# Selecting among films with (100) faces by ionisation energy

Goal: an ionisation energy of 7.244 eV, within 0.100 eV, among 11 films with (100) faces. Candidates are run singly with r2SCAN+D3(BJ)-ATM in the unnamed code. Earlier calculations provide the following band gaps for the candidates.

```
candidate,crystal structure,film,band gap (eV)
Sr2ZnCu2S2O2(100),I4/mmm,7.9 Å,1.2
GaCuS2(100),Pmn2_1,3.8 Å,1.4
SiGeO4(100),Cmmm,12.3 Å,3.8
HfO2(100),P4_2/nmc,3.6 Å,4.5
Al2O3(100),C2/m,11.6 Å,5.3
ZrSO(100),P4/nmm,10.7 Å,1.9
Al2GaInN4(100),I-4,4.6 Å,1.1
Ag3AsS4(100),Pmn2_1,11.6 Å,1.4
Sr3Ca3Ti6S4O14(100),–,"8 Å, S at the surface",1.6
CsCSN(100),Pnma,12.3 Å,4.9
Mg4Zn3O7(100),C2/m,9.5 Å,2.2
```

In earlier results for films with (100) faces, the band gap and the ionisation energy mostly rise together. A candidate with a larger band gap is therefore expected to have a higher ionisation energy. First run: Mg4Zn3O7(100), giving 4.419 eV. To raise the value, Al2O3(100) (band gap 5.3 eV, so larger) is tried: 7.237 eV. This is close enough to 7.244 eV. The crystal sought has been found after two runs.